Searching crystals of three elements for a given mean nearest-neighbour distance

Aim: among 13 crystals of three elements, find one with a mean nearest-neighbour distance of 2.66 Å, within 0.03 Å. Candidates are calculated one by one with PBEsol in VASP 6.6.1. Known in advance for every candidate is its mean atomic mass, given here.

| candidate | mean atomic mass (u) |
|---|---|
| CsSrI3 (Cm) | 120.2 |
| Mn3FeTe4 (P-3m1) | 91.4 |
| GdGa3O6 (R3) | 46.2 |
| ScAl5N6 (P3m1) | 22.0 |
| ZrTiGe2 (Pmmn) | 71.1 |
| NaBH4 (Cmcm) | 6.3 |
| MnFePt6 (Fm-3m) | 160.2 |
| LaLuO3 (P-6m2) | 72.4 |
| Mo2Si3Ge (Aem2) | 58.1 |
| Pt4SiGe (Cmmm) | 146.8 |
| RbMnP (P4/nmm) | 57.1 |
| Ag3AsO4 (P-43n) | 57.8 |
| Sc5BN6 (R32) | 26.6 |

Earlier results for crystals of three elements show that those with a higher mean atomic mass mostly have a larger mean nearest-neighbour distance. This guides the choice here, though the rule is drawn from crystals of three elements only.

The first candidate is Ag3AsO4, with a mean nearest-neighbour distance of 1.96 Å. The result falls short. Choosing a higher mean atomic mass leads to CsSrI3 (120.2 u), which gives 3.34 Å. On a linear estimate the target needs a mean atomic mass of about 89.5 u. Among the remaining candidates, Mn3FeTe4 is closest at 91.4 u. Its result is 2.67 Å. This crystal is the one sought. The search is complete after three runs.